**Locating the pressure that yields a desired band gap for SiO2 (P3_221)**

We determine the pressure at which SiO2 (P3_221) attains a band gap of 6.162 eV to within 0.020 eV, using PBE in Quantum ESPRESSO 7.5. Before the calculations, each crystal structure was relaxed with LDA. Runs can be carried out only at 0, 1.5, 3 and 4.5 GPa, with no intermediate settings.

We start at 0 GPa and obtain 6.028 eV.

The first run used a setting at one end of the available range and gave a value below the target, so only settings on one side remain. The next run, at 1.5 GPa, gives 6.149 eV. The result is close enough to the target of 6.162 eV, so no further runs are needed.